Search over share of S replaced by Te for ZrHf3Se3S5 (Cm). Goal: formation energy −1.6409 eV/atom ± 0.0300 eV/atom. Each run uses r2SCAN+D3(BJ) in VASP 6.6.1. Runs are available only at 0, 20, 60, 80 and 100 %.

Run 1 at 60 % yields −1.4216 eV/atom. Too high. With one run the direction is unknown, so a second run is made at 100 %: −1.2026 eV/atom. The last two runs, joined by a straight line, put the target near 20 %. The run at 20 %, the closest setting available, gives −1.6480 eV/atom. The result lies within tolerance. Total: three runs.

All runs described above are listed below in the order performed.

| share replaced (%) | formation energy (eV/atom) |
|---|---|
| 60 | −1.4216 |
| 100 | −1.2026 |
| 20 | −1.6480 |